## Adjusting biaxial strain in the (10-10) plane to reach a chosen strain normal to the plane in La2Se2S (P-6m2)

At which biaxial strain in the (10-10) plane does the strain normal to the plane of La2Se2S (P-6m2) come to -2.5 %, within 0.2 %? Calculations with PBE, run in CP2K 2026.2, are used to settle this. Runs are possible only at the following settings: -2.4, -1.2, +1.2 and +2.4 %.

The initial run is made at -1.2 % and returns 1.2 %. It is known that a crystal that is stretched in a plane usually gets thinner across it. With the value so far too high, the workflow continues on the side this indicates and calculates +1.2 %, which yields -1.2 %. A linear estimate based on the last two runs gives about +2.5 %, and the run at the nearest available setting, +2.4 %, results in -2.5 %. The value is close enough to the target, and the workflow ends the search at this point.